Matching a required effective hole mass across crystals of two elements

Which of the 10 crystals of two elements has an effective hole mass of 0.234 mₑ, within 0.030 mₑ? To answer this, candidates were calculated one after another with GFN1-xTB in tblite 0.8.0. Earlier calculations provide the minimum direct gap of each candidate. These are collected in the following table.

```
candidate    structure  minimum direct gap (eV)
BN            wurtzite                     9.66
Si9Sn               Cm                     0.58
ZrS2            Pca2_1                     0.67
CuCl          wurtzite                     1.79
BP            wurtzite                     2.62
SiC7             P-43m                     4.64
SiGe              C2/m                     0.66
SiC3              Imm2                     1.37
Si9Sn            I-4m2                     0.39
BN         zinc blende                     9.88
```

The selection relied on a trend seen in earlier results for crystals of two elements, in which a larger minimum direct gap usually accompanies a larger effective hole mass.

The first candidate, CuCl, gave an effective hole mass of 2.658 mₑ.

The result lies above the target. The next candidate, Si9Sn (I-4m2), has a smaller minimum direct gap (0.39 eV) and gave 0.250 mₑ.

This crystal thus satisfies the target of 0.234 mₑ and concludes the search.